Finding the shear strain between [0001] and [1-100] that gives Ti (hcp) a chosen mean nearest-neighbour distance

The aim is to find the shear strain between [0001] and [1-100] at which Ti (hcp) has a mean nearest-neighbour distance of 2.76 Å, within 0.01 Å. Method: PBEsol in VASP. Runs are possible only at the following settings: 0, +1.8, +3.6 and +5.4 %.

The first run, at 0 %, gives 2.84 Å. Starting at the extreme setting left a value that is too high. Every remaining setting lies on one side. The next run uses +3.6 % and gives 2.79 Å. A straight line through the two latest runs points to about +5.8 %. The run at +5.4 %, closest to it, gives 2.76 Å. This meets the target of 2.76 Å within the tolerance, and the search ends after three runs.